### Setting the mean nearest-neighbour distance of ZrNb3CN3 (Pm) through the biaxial strain in the (001) plane

Here is the question. At which biaxial strain in the (001) plane does the mean nearest-neighbour distance of ZrNb3CN3 (Pm) reach 2.2154 Å, within 0.0004 Å? We answer it with CHGNet 0.3.0 calculations in the chgnet package. The catch is that runs exist for -2.4, -1.2, 0, +1.2 and +2.4 % and for nothing in between.

Start with 0 %. The value comes out at 2.2192 Å.

The value came out too high. What we know is that stretching a crystal usually moves its atoms apart. So -2.4 % is the sensible next step. It gives 2.2143 Å.

We have bracketed it. The target falls between -2.4 % and 0 %. The next run is at -1.2 %, giving 2.2153 Å.

This is close enough to 2.2154 Å. We are done, after three runs.

For exactly 2.2154 Å, interpolation between the runs points to about -1.17 %.